We seek the pressure that brings the lattice parameter c of NbPCl (P-6m2) to 23.3931 Å. The tolerance is 0.0500 Å. Calculations use vdW-DF-C09 in SIESTA. Calculations are available only at 0, 1.5, 3 and 6 GPa.

At 3 GPa, the result is 23.7468 Å. So far the value is too high. The next setting is 6 GPa, chosen because pressure usually shortens the lattice parameters. It gives 23.3597 Å. It matches the target of 23.3931 Å within the tolerance. No further runs are needed.